# Longitudinal speed of sound of CdSe (zinc blende) as a function of share of Se replaced by S

Calculations with PBEsol in GPAW were used to find the share of Se replaced by S that brings the longitudinal speed of sound of CdSe (zinc blende) to 3.838 km/s within 0.030 km/s. The computed settings are restricted to 0, 25, 50, 75 and 100 %.

The search starts at 75 %, with a result of 3.999 km/s. Too high. With only one run, the direction is unknown, so 100 % was tried next. The result is 4.178 km/s. Drawing a straight line through the last two points places the target at about 53 %. The run at 50 %, the nearest available setting, gives 3.842 km/s. With this result inside the tolerance, the search is complete. It required three runs.